The task: find which of 11 crystals of space group Pm reaches a Young's modulus of 76.67 GPa, within 1.00 GPa, calculating one candidate at a time with Stillinger-Weber in LAMMPS.

Earlier calculations give the volume per atom of each candidate:

| candidate | volume per atom (Å³) |
|---|---|
| ZnCd3TeSe2S | 27.108 |
| ZnCd3Te2Se2 | 29.353 |
| ZnCd2HgTe4 | 32.423 |
| Zn2Hg4Te3Se3 | 28.878 |
| Cd5TeSe3S | 28.261 |
| Zn7HgSeS7 | 20.930 |
| ZnHg3SeS3 | 24.536 |
| Zn3Cd3Te4SeS | 28.418 |
| ZnCdHg2S4 | 23.640 |
| ZnHg3TeSe2S | 27.116 |
| ZnHg3Te2Se2 | 29.286 |

Earlier results for crystals of space group Pm show that those with a larger volume per atom mostly have lower values of Young's modulus. This guides the choice.

1. For ZnHg3SeS3, the first candidate, the Young's modulus is 67.98 GPa.
2. Too low. Moving to a smaller volume per atom, the next candidate is Zn7HgSeS7 (20.930 Å³), which yields 76.23 GPa.

That meets the target of 76.67 GPa, and the search stops after two runs.